Calculations with PET-OMAD-S in UPET are used to find the pressure at which the density of SrCaSi (Pnma) equals 3.10 g/cm³ within 0.03 g/cm³. Runs are restricted to 0, 2, 4 and 8 GPa, and the search is confined to these settings.

At 0 GPa, the first calculation gives 2.95 g/cm³. It is known that pressure raises the density. Because the current value is too low, the next run used 2 GPa and obtained 3.11 g/cm³. That result is within the tolerance, and the search stops after two runs. An exact 3.10 g/cm³ would lie at roughly 1.88 GPa, interpolating between the runs.